Target lattice parameter a of AlCo (CsCl type): search over pressure

At which pressure does the lattice parameter a of AlCo (CsCl type) reach 2.799 Å, within 0.003 Å? Calculations with PW91 in GPAW 26.7.0 answer this. Calculations can be run at 0, 3, 6 and 12 GPa only.

Starting at 0 GPa gives 2.855 Å. So far the result is too high, and because pressure usually shortens the lattice parameters, the search moves to 3 GPa: 2.839 Å. A linear estimate through the last two results gives about 10.5 GPa. Nearest available is 12 GPa: 2.800 Å. That is close enough to the target, so the search stops here.